Calculations with PBE, performed with VASP, are used to establish at which biaxial strain in the (100) plane the mean nearest-neighbour distance of Cd3Hg2Te5 (R3m) comes to 2.8786 Å within 0.0009 Å. The settings open to calculation are restricted to -2, -1, 0, +1 and +2 %.

The starting point is −1 %, for which 2.8580 Å is found.
Because the current result is too low and stretching a crystal usually moves its atoms apart, the search proceeds to +1 %. The value found there is 2.8767 Å.
The target has been approached but not reached, and the next run is accordingly made further on, at +2 %. The result is 2.8789 Å.
Since this falls within the tolerance, the search is complete, three runs having been made.